This search uses PET-OMAD-S in UPET to find the share of Nb replaced by Ta at which ScNb3Re2 (Imm2) reaches a formation energy of -0.1039 eV/atom within 0.0020 eV/atom. The available settings are 0, 33.3, 66.7 and 100 %. Any answer therefore has to be one of these values.

The first run, at 0 %, gives -0.0805 eV/atom. With the starting setting at one extreme and its result too high, the remaining options all lay in one direction. Following that direction, 66.7 % was run next and gave -0.1049 eV/atom. The value is within the tolerance, which completes the search after two runs. For exactly -0.1039 eV/atom, interpolation between the runs points to roughly 64.0 %.